At which pressure does the volume per atom of Na2GaCoO4 (P-3m1) equal 9.6 Å³, within 0.1 Å³? PBE calculations in VASP 6.6.1 are used to answer this. Runs are available at 0, 5, 10, 15 and 20 GPa and at no intermediate or further settings.

The first calculation is done at 20 GPa and gives 9.1 Å³. So far the result is too low. From physics, pressure lowers the volume per atom. Accordingly, 10 GPa was run next, and it gave 9.6 Å³. This is within the tolerance, so the search ends after two runs.